Which of these 9 crystals that contain nitrogen has a Young's modulus of 62 GPa, within 10 GPa? The Young's modulus is calculated with BEEF-vdW in VASP, one candidate at a time. The formation energy of every candidate is already known from earlier calculations:

```
candidate	structure	formation energy (eV/atom)
Ti4C3N	Pm-3m	-1.11
MgSn3C4N8	R-3m	-0.04
Hf3CuN4	Pm-3m	-1.22
Ti3CrN4	Pm-3m	-1.35
Zn3GaN4	P-43m	0.38
MgHf3N4	Pm-3m	-1.61
TiCr3N4	Pm-3m	-0.70
Hf3CdN4	Pm-3m	-1.11
MgZn3C4N8	R-3m	-0.19
```

The choice is guided by earlier results for crystals that contain nitrogen, where the Young's modulus is mostly lower when the formation energy is higher.

First up is MgHf3N4. Its Young's modulus comes out at 432 GPa.

Too high. We move to a higher formation energy and try MgSn3C4N8 (-0.04 eV/atom), which gives 64 GPa.

That matches the target of 62 GPa, so the search ends here.